This search uses PBE in CP2K 2026.2 to calculate the volume per atom of 11 crystals that contain tin, one at a time, until one comes to 20.4 Å³ within 0.5 Å³.

Each candidate's mean atomic mass is already available. Here they are.

```json
[
  {"candidate": "VGeSnC", "structure": "Pmm2", "mean atomic mass (u)": 63.57},
  {"candidate": "Li2CdSi2Sn", "structure": "R3m", "mean atomic mass (u)": 50.20},
  {"candidate": "Ga2Ni3Sn2", "structure": "Cm", "mean atomic mass (u)": 78.99},
  {"candidate": "CuPdSn2", "structure": "Pmma", "mean atomic mass (u)": 101.85},
  {"candidate": "Si2SnC", "structure": "R3m", "mean atomic mass (u)": 46.72},
  {"candidate": "Cs4SnPBr3", "structure": "P-6m2", "mean atomic mass (u)": 102.34},
  {"candidate": "NiCu2Sn", "structure": "Heusler", "mean atomic mass (u)": 76.12},
  {"candidate": "Sn4PbSe5", "structure": "I4/mmm", "mean atomic mass (u)": 107.69},
  {"candidate": "Sn3C", "structure": "R3m", "mean atomic mass (u)": 92.04},
  {"candidate": "SnSb", "structure": "NiAs type", "mean atomic mass (u)": 120.23},
  {"candidate": "TaSiSnC", "structure": "Pmm2", "mean atomic mass (u)": 84.94}
]
```

Earlier results for crystals that contain tin show that those with a higher mean atomic mass mostly have a larger volume per atom, which helps guide the choice.

For the first candidate, SnSb, the calculated volume per atom is 30.6 Å³. That is too high, so a crystal with a lower mean atomic mass is next: Cs4SnPBr3, whose mean atomic mass is 102.34 u. It gives 53.9 Å³. The result for Cs4SnPBr3 moved away from the target, against the rule of thumb, so mean atomic mass is not all that counts. The search goes on. With the result above the target, Si2SnC is selected next for its lower mean atomic mass of 46.72 u. This yields 18.5 Å³. A straight line through the last two results puts the target at a mean atomic mass of about 49.71 u. Of the crystals left, Li2CdSi2Sn comes nearest, at 50.20 u, and gives 20.8 Å³. This crystal fits the target, and the search ends here.